We search 11 crystals of space group R-3m for a maximum zone-centre phonon frequency without LO shift of 680.3 cm⁻¹, allowing 20.0 cm⁻¹. The candidates are calculated one after another with PET-OMAD-S, using UPET.

We begin from earlier calculations, which give the following bulk modulus for the candidates.

| candidate | bulk modulus (GPa) |
|---|---|
| CsYTe2 | 28.2 |
| TiTaGe2 | 132.3 |
| CsYS2 | 44.4 |
| CsYSe2 | 37.5 |
| CuRhO2 | 178.3 |
| Sr2Zn4InTl | 40.9 |
| Ti3SiS8 | 52.0 |
| MgAg | 62.7 |
| KBiS2 | 39.7 |
| LaCuO2 | 115.0 |
| TaNb4C5 | 275.2 |

The choice is guided by earlier results for crystals of space group R-3m, in which a higher bulk modulus mostly comes with a higher maximum zone-centre phonon frequency without LO shift.

First, CsYTe2 is calculated. The result is 175.6 cm⁻¹.

This is too low, so the next candidate should have a higher bulk modulus: CuRhO2, with 178.3 GPa. It gives 694.5 cm⁻¹.

Since this result lies within the tolerance, this crystal is the one sought.